Among 15 crystals that contain caesium, the search is for a crystal with a minimum direct gap of 2.31 eV, allowing 0.20 eV. Each candidate's minimum direct gap is computed in turn with MS2 in GPAW. All structures entered the calculations already relaxed, the relaxation having been done with PBEsol. The candidates are listed below together with their mean atomic mass, which is known beforehand.

```
candidate	mean atomic mass (u)
CsSbF6 (R-3)	46.08
CsLi2Cl3 (Cmcm)	42.19
CsPbI3 (cubic perovskite)	144.16
CsCl (rock salt)	84.18
CsPbCl3 (cubic perovskite)	89.29
Cs2CdPbI6 (Fm-3m)	134.68
CsRbO2 (Imm2)	62.59
Cs2CdSnBr5Cl (Amm2)	93.19
CsLiMoSe4 (F-43m)	78.81
CsPbBr3 (cubic perovskite)	115.96
Cs2SnI3Br3 (Fmm2)	111.66
Cs3Bi (Fm-3m)	151.93
CsLiMoO4 (F-43m)	42.83
Cs2SiF6 (Fm-3m)	45.32
CsAu3Se2 (P-3m1)	146.96
```

The choice of candidates is guided by a trend seen in earlier results for crystals that contain caesium, in which a higher mean atomic mass is mostly accompanied by a smaller minimum direct gap.

The search starts with CsLiMoSe4, which gives 1.46 eV.

The result falls short of the target, and the search turns to a lower mean atomic mass. The choice is CsRbO2, at 62.59 u, which yields 2.41 eV.

The result identifies this crystal as the one sought, which concludes the search.